At which pressure does the volume per atom of LiAlSn2P4 (I-4) reach 22.083 Å³, within 0.090 Å³? Calculations with PBE+D3(BJ) in VASP 6.6.1 answer this. Runs can only be done at 0, 1.5, 3 and 6 GPa. Nothing in between is available.

The first run, at 0 GPa, gives 22.563 Å³. We know that pressure lowers the volume per atom. With the value so far too high, the next setting to try is 1.5 GPa. It gives 22.039 Å³. The target of 22.083 Å³ is met within the tolerance, and the search finishes after two runs. Linear interpolation between the runs places an exact 22.083 Å³ near 1.37 GPa.